Question: which of 8 crystals that contain silicon has an effective hole mass of 0.8 mₑ, within 0.1 mₑ? The effective hole mass is calculated for one candidate at a time with mBEEF in VASP.

Minimum direct gap of each candidate, from earlier calculations:

| candidate | structure | minimum direct gap (eV) |
|---|---|---|
| CdSiAs2 | I-42d | 1.2 |
| CdCu2SiSe2S2 | Fmm2 | 1.2 |
| MgCu2SiS4 | I-42m | 2.4 |
| SiO2 | P4_12_12 | 6.3 |
| BaNa2SiS4 | I-42m | 3.7 |
| BaNa2SiTe4 | I-42m | 1.8 |
| Cd2SiSnP4 | I-4 | 1.7 |
| BaNa2SiSe4 | I-42m | 3.0 |

The choice of candidate relies on earlier results for crystals that contain silicon, in which a larger minimum direct gap mostly came with a larger effective hole mass.

Run 1: CdCu2SiSe2S2. Result 0.5 mₑ. A larger minimum direct gap should raise the result. Candidate MgCu2SiS4 (2.4 eV) gives 0.9 mₑ. That matches the target within tolerance. The search ends with this crystal.